The goal is a Debye temperature of 338.22 K, within 9.00 K. The candidates are 15 crystals that contain nickel. We compute them one by one using SevenNet-l3i5 in SevenNet.

We start from what earlier calculations give us. That is the volume per atom of every candidate, listed below.

| candidate | volume per atom (Å³) |
|---|---|
| NiIr (P4/mmm) | 12.69 |
| Mn3Ni7PdPt (Pmmm) | 12.16 |
| HfFeNiSi2 (Cccm) | 13.65 |
| VNi2Pd3Si3 (Amm2) | 13.28 |
| Mn3Zn4Ni (Cmmm) | 13.21 |
| HfNiIrSi2 (Cccm) | 14.71 |
| CoNiB (Ima2) | 8.68 |
| AlNi2Cu3AgSn (Pmm2) | 13.77 |
| NiRuSiGe (P2_1) | 13.09 |
| NiPdSn2 (Pmc2_1) | 18.46 |
| Co2NiRh (P3m1) | 11.92 |
| NiCu5Sn2 (Pmm2) | 14.13 |
| TiNiGe (half-Heusler) | 14.84 |
| Ti4Ni4SiGe3 (Pm) | 13.83 |
| RbIn6Ni4 (P-6m2) | 20.18 |

For crystals that contain nickel, a larger volume per atom mostly goes with a lower Debye temperature. That is what earlier results show. So it guides which candidate we pick.

Take NiRuSiGe first. It gives 362.26 K.

The result is too high, so the next volume per atom should be larger. AlNi2Cu3AgSn has 13.77 Å³. It gives 284.15 K.

Too low. We move to Mn3Zn4Ni, whose volume per atom is smaller at 13.21 Å³. That gives 334.71 K.

This meets 338.22 K within the tolerance. So the search has found its crystal.